### Biaxial strain in the (001) plane as a control on the band gap of TiSiN2O (P2_1)

The study seeks the biaxial strain in the (001) plane at which TiSiN2O (P2_1) has a band gap of 2.682 eV, within 0.010 eV. We run r2SCAN in VASP to find it. Runs are available at 0, +1.5, +3 and +4.5 % and at no other setting.

A first calculation at 0 % gives 2.832 eV.

The opening run at the edge of the range returns a value above the target. That leaves settings on one side only, and +1.5 % comes next, with a result of 2.760 eV.

The last two runs define a straight line that hits the target at about +3.1 %. We calculate at the nearest available setting, +3 %, which gives 2.686 eV.

The result lies within the tolerance, which ends the search after three runs.